Task: find the share of As replaced by P at which the density of Al3Ga2InAs6 (Cm) reaches 4.726 g/cm³, within 0.060 g/cm³. Each run calculates the density with GFN1-xTB in tblite. Runs are possible only at 0, 16.7, 66.7 and 83.3 %.

At 16.7 %, the first calculation gives 4.492 g/cm³. The value is too low. With only one run the direction is unknown, so the next run probes 66.7 % and gives 3.741 g/cm³. The linear estimate from the last two runs is about 1 %. The next run uses the nearest available setting, 0 %, and gives 4.744 g/cm³. The run at 0 % gives 4.744 g/cm³, which meets the target of 4.726 g/cm³. The search took three runs.